### Finding the biaxial strain in the (010) plane at which Si9Ge7 (Pm) reaches a wanted strain normal to the plane

For Si9Ge7 (Pm), we ask which biaxial strain in the (010) plane gives a strain normal to the plane of 0.68 %, with a tolerance of 0.10 %, and answer it with PBEsol runs in GPAW. Runs can be performed at -2.4, -1.2, +1.2 and +2.4 %, but not at any intermediate setting.

We start at +1.2 %, which gives -0.57 %. The value we have is too low, and a crystal that is stretched in a plane usually gets thinner across it. This places the next run at -2.4 %, which returns 1.37 %. A straight line through the last two runs reaches the target at about -1.1 %. The nearest available setting, -1.2 %, gives 0.63 %. That result meets the target of 0.68 % within the tolerance, and we stop after three runs.